Among 8 crystals that contain hafnium, a crystal with a longitudinal speed of sound of 7.1 km/s is sought, within a tolerance of 0.1 km/s. Each candidate is calculated in turn, with PET-MAD-S 1.6 in UPET.

The following table gives the known mean atomic mass of each candidate.

| candidate | structure | mean atomic mass (u) |
|---|---|---|
| HfTa2NbC4 | R3m | 85.17 |
| HfNb3N4 | P-6m2 | 64.15 |
| HfTiSe4 | Imma | 90.37 |
| HfNbN2 | Ama2 | 74.85 |
| HfTi2N3 | P-3m1 | 52.71 |
| Hf3Nb5C5N3 | Amm2 | 68.88 |
| BaHfNCl | R3m | 91.32 |
| Zr3HfCN3 | R3m | 63.27 |

Among crystals that contain hafnium, a higher mean atomic mass has in earlier results mostly gone with a lower longitudinal speed of sound, and the selection is made accordingly.

First, HfNbN2 was calculated, giving 6.5 km/s.

As the value is too low, the search moved to a lower mean atomic mass, choosing Hf3Nb5C5N3 (68.88 u). The calculation gave 6.8 km/s.

Drawing a straight line through the previous two results pointed to a mean atomic mass of about 62.91 u. Among those left, Zr3HfCN3 (63.27 u) was closest. Its result was 6.8 km/s.

The result falls short of the target. The next candidate is therefore HfTi2N3, whose mean atomic mass is lower at 52.71 u. Its result was 7.1 km/s.

The result matches the target of 7.1 km/s, so this is the crystal that was looked for. The search took four runs.